## Mean nearest-neighbour distance of In2Pt10CS (Pmmm) as a function of pressure

The aim is to establish the pressure for which the mean nearest-neighbour distance of In2Pt10CS (Pmmm) lies within 0.0010 Å of 2.4866 Å. To this end, runs at several settings were made with PBE in VASP 6.6.1. Only the settings 0, 1.5, 3 and 6 GPa are accessible to calculation.

A first calculation at 1.5 GPa yields 2.4915 Å.

The next run uses 3 GPa and gives 2.4865 Å. This setting was chosen because the value so far was too high, and pressure usually brings the atoms closer together. This result agrees with the target of 2.4866 Å within the tolerance, and the search ends after two runs.